At which biaxial strain in the (111) plane does AlNi (CsCl type) have an in-plane stress of -6.0 GPa, within 0.6 GPa? To find out, we run PET-OMat-S calculations in UPET at several settings. Calculations are available only at -1.6, -0.8, +0.8 and +1.6 %, so the answer has to be chosen from among these settings.

At +0.8 %, the first run gives a value of 2.7 GPa. We know that more stretching needs more tensile stress. With the value so far too high, this tells us to continue with -0.8 %, and that run yields -3.0 GPa. A linear estimate based on the last two runs gives about -1.64 %. The nearest possible setting, -1.6 %, yields -6.1 GPa. This is within the tolerance, so the search ends here after three runs.